Using PBEsol in the unnamed plane-wave code, we determine the strain along [0001] under uniaxial stress at which Cu2TeSe (P-6m2) attains a Fermi velocity of 6.891 ×10⁵ m/s, to within 0.005 ×10⁵ m/s. We compute this quantity only at -1.6, -0.8, 0, +0.8 and +1.6 %.

The first run, at +0.8 %, gives 6.804 ×10⁵ m/s.

Being too low, this result needs a second run to indicate the direction. At -0.8 %, we obtain 6.877 ×10⁵ m/s.

The last step goes the right way but not far enough, so we continue to -1.6 %, which gives 6.890 ×10⁵ m/s.

The result meets the tolerance, and no further runs are needed.